The pressure required for a given minimum direct gap of NaAgS (Pnma)

The question considered here is at which pressure the minimum direct gap of NaAgS (Pnma) reaches 0.78 eV, to within 0.07 eV. It is answered by calculations with LAK in VASP 6.6.1. Before these calculations, the structures were relaxed with a different method, PBE. Calculations can be performed only at the following settings: 0, 2, 4 and 8 GPa.

The initial run is made at 2 GPa. It gives 0.94 eV. Being too high, this value calls for a second run, since the direction of change cannot be inferred from one result. At 4 GPa the value is 1.00 eV.

The last step went in the wrong direction, so the next run is made on the other side, at 0 GPa. It gives 0.58 eV. For the neighbouring settings 0 GPa and 2 GPa, the results lie on either side of the target of 0.78 eV. Neither is close enough to it. A linear estimate puts the target at about 1.1 GPa, and the closest of the available settings is 2 GPa, which gives 0.94 eV.

The runs described above are listed below in the order in which they were carried out.

\begin{tabular}{lr}
\hline
pressure (GPa) & minimum direct gap (eV) \\
\hline
2 & 0.94 \\
4 & 1.00 \\
0 & 0.58 \\
\hline
\end{tabular}